It is to be determined at which pressure the lattice parameter a of SrTiO3 (cubic perovskite) reaches 3.9324 Å, within 0.0020 Å. This is answered by calculations with CHGNet 0.3.0 in the chgnet package. Runs are restricted to the settings 0, 1.5, 3 and 4.5 GPa.

Starting at 0 GPa, the first result is 3.9439 Å.

The next setting is 3 GPa, since the value so far is too high and pressure usually shortens the lattice parameters. The run with 3 GPa returns 3.9194 Å.

A linear estimate places the target at about 1.4 GPa. Since 1.5 GPa is the nearest setting available, the next run is made there, with a result of 3.9313 Å.

This is within the tolerance around the target of 3.9324 Å, and the search is ended after three runs.

The runs described in this section are collected below in the sequence in which they were made.

```
pressure (GPa),a (Å)
0,3.9439
3,3.9194
1.5,3.9313
```